Searching crystals that contain aluminium for a target minimum direct gap

Among 12 crystals that contain aluminium, we look for a minimum direct gap of 3.87 eV within 0.10 eV. Candidates are run one after another with HSE06 in the unnamed code.

From earlier calculations, the formation energy of every candidate is already known:

```
candidate   structure  formation energy (eV/atom)
Al2GaSbAs2       P3m1                       -0.43
Al5InAs6         C222                       -0.58
ZnAlCuSe3          Cm                       -0.82
AlGaCu2O4        R-3m                       -1.80
AlGaTe5           I-4                       -0.36
Al4GeSb2Se      I-42m                       -0.33
Al2In3N5          R3m                       -0.42
AlCd2AgSe4      I-42m                       -0.77
NaZn2AlTe4      I-42m                       -0.68
La2AlInO6         R-3                       -2.97
AlCu2BS4          I-4                       -0.72
Al2Cu2SeS3         C2                       -0.94
```

The choice is guided by earlier results for crystals that contain aluminium: where the formation energy is higher, the minimum direct gap is mostly smaller. First up is ZnAlCuSe3: 1.76 eV. The value lies below the target. Next is AlGaCu2O4, whose formation energy of -1.80 eV/atom is lower, and it gives 3.91 eV. The search is therefore over: this crystal meets 3.87 eV.